Matching a target Debye temperature within a set of crystals that contain sulfur

We calculate the Debye temperature of 12 crystals that contain sulfur one by one with PET-OMat-S in UPET 0.3.1 until one reaches 213.54 K within 9.00 K. For all candidates, the mean atomic mass is known in advance, as the following table shows.

<table>
<tr><th>candidate</th><th>structure</th><th>mean atomic mass (u)</th></tr>
<tr><td>Li2AlInSeS3</td><td>P1</td><td>41.4</td></tr>
<tr><td>Hg5Te2S3</td><td>R3m</td><td>135.4</td></tr>
<tr><td>ZnCd3SeS3</td><td>P3m1</td><td>72.2</td></tr>
<tr><td>Cd4Te3S</td><td>P-43m</td><td>108.1</td></tr>
<tr><td>Rb4MoSe2S2</td><td>Cmm2</td><td>73.3</td></tr>
<tr><td>Cr4AlS8</td><td>F-43m</td><td>37.8</td></tr>
<tr><td>Mg3ZnBe2Cd2S8</td><td>P2</td><td>39.9</td></tr>
<tr><td>Cd8TeSe4S3</td><td>R3m</td><td>89.9</td></tr>
<tr><td>ZnSnS2</td><td>R-3m</td><td>62.1</td></tr>
<tr><td>Zn2CdSe2S</td><td>I-4m2</td><td>72.2</td></tr>
<tr><td>Ca3SeS2</td><td>P-6m2</td><td>43.9</td></tr>
<tr><td>Zn2Cd4Se3S3</td><td>P3m1</td><td>76.1</td></tr>
</table>

Earlier results for crystals that contain sulfur show that those with a higher mean atomic mass mostly have a lower Debye temperature. This guides the choice of candidates.

For the first candidate, Rb4MoSe2S2, the calculation yields 134.76 K. The result is too low. A lower mean atomic mass points to Ca3SeS2, with 43.9 u, and the calculation gives 372.55 K. Drawing a straight line through the two latest results, we expect the target at a mean atomic mass of about 63.6 u. We take ZnSnS2, at 62.1 u the closest left, and obtain 215.89 K. With this value within the tolerance, the search has found its crystal after three runs.